Search of crystals of two elements for a wanted bulk modulus

Which of these 11 crystals of two elements has a bulk modulus of 359 GPa, give or take 10 GPa? One candidate at a time, MS2 calculations in VASP answer that. From earlier calculations, the volume per atom of each candidate is already known:

```
candidate,structure,volume per atom (Å³)
PbS,rock salt,26.030
SnSb,rock salt,27.989
CsI,CsCl type,49.078
GePb,zinc blende,31.633
RbI,CsCl type,43.548
ScN,rock salt,11.383
MgTe,wurtzite,33.670
TaN,rock salt,10.542
GaN,wurtzite,11.183
ScAl,CsCl type,18.833
HfC,rock salt,12.265
```

The choice is guided by a trend seen in earlier results for crystals of two elements: a larger volume per atom mostly goes with a lower bulk modulus.

For GePb, the first candidate, the calculation gives 43 GPa. With the last result too low, TaN follows (volume per atom 10.542 Å³, which is smaller), and it gives 360 GPa. With that, the search is over, since this crystal meets the target within tolerance.